Question: which of these 12 films that contain germanium reaches an ionisation energy of 7.732 eV, within 0.100 eV? I answer it by calculating candidates one by one with PBE in CP2K. The geometries come from a prior relaxation with r2SCAN.

The table below shows the band gap for every candidate, taken from earlier calculations.

| candidate | crystal structure | film | band gap (eV) |
|---|---|---|---|
| Si3Ge(110) | Cmcm | 6.3 Å, H-capped | 1.520 |
| Ge2SnTe2Se(11-20) | P3m1 | 4.2 Å | 0.902 |
| Si5Ge(100) | Imm2 | 7.8 Å, H-capped | 1.336 |
| GeO2(001) | P4_12_12 | 18.0 Å | 2.171 |
| Si2GeSn(11-20) | P3m1 | 4.1 Å, H-capped | 2.827 |
| TiGeO4(010) | Cmmm | 6.5 Å | 1.766 |
| Si2Ge3Sn(100) | I-4m2 | 6.1 Å, H-capped | 1.096 |
| Si3Ge2Sn(11-20) | P3m1 | 6.0 Å, H-capped | 1.491 |
| GeSnO4(001) | I4_1/a | 10.7 Å | 1.357 |
| SiGe(10-10) | P6_3mc | 6.8 Å, H-capped | 1.049 |
| ZrGeO4(010) | Cmmm | 13.4 Å | 1.166 |
| SiGeO4(110) | I4_1md | 8.6 Å | 3.011 |

I choose using a trend from earlier results for films that contain germanium: where the band gap is larger, the ionisation energy is mostly higher as well.

I begin with GeO2(001) and get an ionisation energy of 8.028 eV. Too high. I move to a smaller band gap and choose TiGeO4(010) (1.766 eV), which gives 7.770 eV. This is the crystal I was looking for, found after two runs.